The aim is to find the strain along [001] under uniaxial stress that brings the band gap of WMo3Te8 (Imm2) to 0.73 eV, with a tolerance of 0.01 eV. Runs were done with rev-vdW-DF2 in VASP. The available settings are limited to 0, +1.2, +2.4 and +3.6 %.

The first run, at +1.2 %, gives 0.70 eV.

Too low a value is obtained. To find the direction, a further run was made at 0 %, with a result of 0.73 eV.

With this, the tolerance is satisfied and the search was stopped.